At which strain along [11-20] under uniaxial stress does the volume per atom of MgZnO2 (R-3m) reach 9.67 Å³? We allow a tolerance of 0.01 Å³ and find the answer with PBEsol calculations in the unnamed plane-wave code. To answer this, we work with a short list of settings: -1.5, 0, +1.5 and +3 %. No other settings can be used for the runs.

As a starting point we choose 0 %, and the calculation gives 9.53 Å³.

Let us use what we know from physics. The current value is too low, and stretching a crystal usually gives it more volume. That points us toward +3 %, and the calculation gives 9.67 Å³.

Because this is within the tolerance, the search is finished after two runs.